# Screening of point defects in crystals that contain cadmium for a target change in volume per atom

Using the unnamed code and HSE06, the change in volume per atom of 13 point defects in crystals that contain cadmium is calculated one candidate at a time until a value of -0.831 % within 0.100 % is found.

The table below lists the distance to the site's neighbours of each candidate, taken from earlier calculations.

| candidate | crystal structure | defect | mean distance to neighbours (Å) |
|---|---|---|---|
| GaCdSbSe | R3m | 14.3% Ag | 2.6826 |
| CdGeP2 | I-42d | Ti-doped, cell of 32 atoms | 2.5045 |
| BeCdGe2P4 | I-4 | Hg-doped, cell of 40 atoms | 2.4958 |
| CdCN2 | R-3m | Al-doped, cell of 32 atoms | 2.0448 |
| CdO | rock salt | Cu-doped, cell of 32 atoms | 2.2271 |
| CdCu2GeS4 | Pmn2_1 | Ag-doped, cell of 32 atoms | 2.5434 |
| Mg2CdSe3 | Cc | 16.7% As | 2.6454 |
| CdSnP2 | I-42d | Ga-doped, cell of 40 atoms | 2.3852 |
| ZnCdSi2P4 | I-4 | Au-doped, cell of 40 atoms | 2.4333 |
| Mg2CdHgTe4 | P3m1 | In-doped, cell of 32 atoms | 2.8968 |
| CdAg2SnSeS3 | Cm | 8.33% Cl | 2.7848 |
| CdCu2SiS4 | Pmn2_1 | Zn-doped, cell of 32 atoms | 2.3893 |
| Ga4CdBi4S | Cm | Zn-doped, cell of 30 atoms | 2.7033 |

Earlier results for point defects in crystals that contain cadmium show that those with a larger distance to the site's neighbours mostly have a larger change in volume per atom. For point defects in crystals that contain cadmium, this is used to guide the choice. The change in volume per atom of Ti-doped CdGeP2, taken first, comes out as -0.385 %. As the last value lies above the target, Au-doped ZnCdSi2P4, with a smaller distance to the site's neighbours of 2.4333 Å, follows. It yields -0.767 %. This result is close enough to -0.831 %, and the crystal is taken as the one sought. In total, two runs were made.